The target is a formation energy of −2.1563 eV/atom, within 0.0700 eV/atom. The candidates are 10 crystals that contain bismuth. Each run uses PBEsol in VASP on one candidate. The table shows the volume per atom for each candidate. These values were obtained in earlier calculations.

```
candidate                  volume per atom (Å³)
GeBi2Te2S2 (I-4m2)                         27.2
RuPb2BiO6 (Fm-3m)                          14.6
LaSc2Al2Bi3O12 (P-4)                       11.8
LiPd2Bi (Pm-3m)                            16.6
EuMg2Bi2 (P-3m1)                           30.1
ScBiO3 (cubic perovskite)                  13.1
AlGaBi2O6 (P-6m2)                          13.1
LaFe2BiO6 (R-3)                            14.8
YBi2 (Cmce)                                29.3
ScBiSO2 (I4mm)                             15.5
```

Among crystals that contain bismuth, a larger volume per atom mostly goes with a higher formation energy. The search uses this to pick candidates.

A first calculation for LaFe2BiO6 yields a formation energy of −1.6899 eV/atom. This result is too high. A crystal with a smaller volume per atom is therefore next. This is LaSc2Al2Bi3O12, with a volume per atom of 11.8 Å³. It gives −2.5823 eV/atom. The target is higher than this. A larger volume per atom is needed. RuPb2BiO6, with 14.6 Å³, yields −1.0148 eV/atom. The value is above the target. The next candidate should have a smaller volume per atom. ScBiO3 has 13.1 Å³, and it gives −2.1396 eV/atom. The tolerance is met. The search ends after four runs.